Determination of the biaxial strain in the (11-20) plane giving a set volume per atom for GeSiC2 (P3m1)

Task: find the biaxial strain in the (11-20) plane at which GeSiC2 (P3m1) has a volume per atom of 12.19 Å³ (tolerance 0.03 Å³). Method: MACE-MPA-0, in MACE 0.3.16. Runs can be made only at 0, +1.2, +2.4 and +3.6 %.

At 0 %, the first run gives 11.49 Å³. The value so far is too low. Since stretching a crystal usually gives it more volume, the next setting is +2.4 %, on the side this indicates. It gives 11.95 Å³.

A straight line through the last two runs reaches the target at about +3.7 %. The nearest available setting is +3.6 %, which gives 12.19 Å³. That meets the target of 12.19 Å³ within the tolerance, so no further run is needed.